# Finding the pressure that gives Sc (hcp) the wanted entropy at 298 K

We seek the pressure at which Sc (hcp) attains an entropy at 298 K of 32.7 J/(K·mol of atoms) to within 0.1 J/(K·mol of atoms), determining it through PBEsol calculations in Quantum ESPRESSO. It should be kept in mind that the available settings are limited to 0, 2, 4 and 6 GPa.

Starting at 0 GPa, one obtains 34.0 J/(K·mol of atoms). A value that is too high at the very end of the range leaves only the settings on one side to be tried, and the search accordingly moved to 2 GPa, where the result was 33.3 J/(K·mol of atoms). A linear estimate based on the two latest runs gives roughly 3.7 GPa, and the calculation at the closest available setting, 4 GPa, returns 32.7 J/(K·mol of atoms). This lies within the tolerance, and the search ended there.

Taken together, these calculations are summarized below in the order in which they were made.

```
pressure (GPa)  entropy at 298 K (J/(K·mol of atoms))
0                                                34.0
2                                                33.3
4                                                32.7
```